Task: find the share of Te replaced by Se at which the mean nearest-neighbour distance of Te (P3_121) reaches 2.706 Å, within 0.030 Å. Calculations with PET-OMAD-S in UPET. Runs are available only at 0, 16.7, 50, 83.3 and 100 %.

First run at 100 % gives 2.441 Å.

Result of the first run is below the target. That run already sat at the limit of the range, so the search can only move one way. 50 % gives 2.686 Å. That meets the tolerance. No further runs needed.